Finding a wanted mean nearest-neighbour distance among crystals of space group P4/mmm

Which of 13 crystals of space group P4/mmm reaches a mean nearest-neighbour distance of 2.551 Å, within 0.020 Å? optB88-vdW calculations in CP2K test one candidate at a time.

Known mean atomic mass of the candidates:

```
candidate,mean atomic mass (u)
HgPtTeSe,150.6
LiAgF2,38.2
NbMo3,95.2
CdPbS2,95.9
Zn2Ru4GeSn,90.8
KLaTi2O6,37.0
ZnPtTeSe,116.8
TaNbP2,84.0
CdPtTeSe,128.5
Mg2TeS,52.1
NbRh,97.9
CaPbTe2,125.6
ZnPbTeS,108.1
```

Since a higher mean atomic mass has mostly meant a larger mean nearest-neighbour distance for crystals of space group P4/mmm in earlier results, the next candidate is picked by its mean atomic mass.

Starting with NbMo3, the calculated mean nearest-neighbour distance is 2.766 Å. The result is too high. Next comes TaNbP2, whose mean atomic mass is lower (84.0 u). It gives 2.543 Å. With this result the search has found its crystal, after two runs.